Calculations with PBEsol in the unnamed plane-wave code are used, one candidate at a time, to find which of 10 films that contain indium reaches a band gap of 1.01 eV, allowing 0.06 eV.

The table below lists the mean nearest-neighbour distance for each candidate, taken from earlier calculations.

```
candidate,crystal structure,film,mean nearest-neighbour distance (Å)
InAu3BiSb(010),P2_1/m,8.2 Å,2.7786
InAgSn(010),Amm2,8.7 Å,2.9048
ZnInAsSe(11-20),R3m,12.5 Å,2.4709
YAlInN3(11-20),P3m1,8.1 Å,2.0469
Ga2InP3(10-10),P6_3mc,6.8 Å,2.3538
YScInN3(11-20),P3m1,6.6 Å,2.1380
In4Te3O3(010),Cm,4.2 Å,2.3053
ZnInAsTe(11-20),R3m,10.7 Å,2.5167
In2Bi2TeS3(100),–,"12 Å, Te at the surface",2.6538
GaInSbAs(11-20),P3m1,4.3 Å,2.4992
```

Earlier results for films that contain indium point to a tendency for the band gap to be smaller when the mean nearest-neighbour distance is larger, and the search makes use of this.

The search opens with InAgSn(010), for which the result is 0.00 eV. The value is too low, which points to a smaller mean nearest-neighbour distance. The next choice, ZnInAsSe(11-20) at 2.4709 Å, yields 1.00 eV. This result lies within the tolerance, and the crystal is the one sought.